The question here is which pressure brings the band gap of WMoS4 (P-6m2) to 0.751 eV within 0.007 eV, and we address it with PBE+D3(BJ) in the unnamed code. Only the settings 0, 0.5, 1 and 1.5 GPa were available for the calculations, and any answer must be drawn from them.

At 0.5 GPa, the initial run gives 0.767 eV. This is too high, and a single run does not show which way to go, so a second run is made at 1 GPa. It gives 0.732 eV. Between 0.5 GPa and 1 GPa, two neighbouring settings, the result crosses 0.751 eV, but neither value is close enough to count. The best available is 0.5 GPa, which gives 0.767 eV. Interpolating linearly between the two suggests that the target would be met at about 0.73 GPa.